# Finding the share of Zn replaced by Mg that gives ZnTe (zinc blende) its wanted density

We ask at which share of Zn replaced by Mg the density of ZnTe (zinc blende) reaches 4.89 g/cm³, within 0.10 g/cm³, and answer this with calculations using PBEsol in GPAW. Runs are available at 0, 25, 50, 75 and 100 % and at no other settings.

Starting at 50 %, we find 4.70 g/cm³. The first value is too low, but the way up is not yet clear. A run at 0 % gives 5.77 g/cm³. Between 0 % and 50 % the result crosses the target, so we run 25 % next. It yields 5.21 g/cm³. The target of 4.89 g/cm³ falls between the results for 25 % and 50 %, and no setting lies between these two. Neither result is within the tolerance. The best available choice is 50 %, with 4.70 g/cm³, while a straight line between the two results reaches the target at about 41 %.